**Screening crystals of space group I-42m for a given formation energy**

Among 10 crystals of space group I-42m, one with a formation energy of -0.4080 eV/atom, within 0.0300 eV/atom, is sought. Calculations use HSE06 in the unnamed code, for one candidate at a time.

We already know the mean atomic mass of every candidate. The values are listed here.

| candidate | mean atomic mass (u) |
|---|---|
| CdAu2SnTe4 | 142 |
| CdCu2SnSe4 | 84 |
| Cu2HgPbTe4 | 131 |
| Mg2InCuS4 | 44 |
| MgAg2GeTe4 | 103 |
| CdAg2GeTe4 | 114 |
| HfZnCu2S4 | 62 |
| Ga4GeSb2Te | 90 |
| Cu2HgSnSe4 | 95 |
| Li2HgPbTe4 | 117 |

In earlier results for crystals of space group I-42m, the mean atomic mass and the formation energy mostly rise together. A higher mean atomic mass thus points to a higher formation energy. This guides the choice.

Cu2HgPbTe4 is calculated first. It gives -0.2145 eV/atom.

This is too high. So a crystal with a lower mean atomic mass is next: CdAg2GeTe4, with a mean atomic mass of 114 u. It gives -0.2680 eV/atom.

By a straight line through the last two results, the target needs a mean atomic mass of about 70 u. We pick HfZnCu2S4, whose mean atomic mass of 62 u is closest. It gives -0.9534 eV/atom.

A straight line through the last two results puts the target at a mean atomic mass of about 103 u. Of the crystals left, MgAg2GeTe4 comes nearest, with 103 u. It gives -0.3677 eV/atom.

From the last two results, a linear estimate gives a mean atomic mass of about 100 u. Among the remaining crystals, Cu2HgSnSe4 is nearest, at 95 u. The calculation gives -0.3927 eV/atom.

This is the crystal that was looked for. The search took five runs.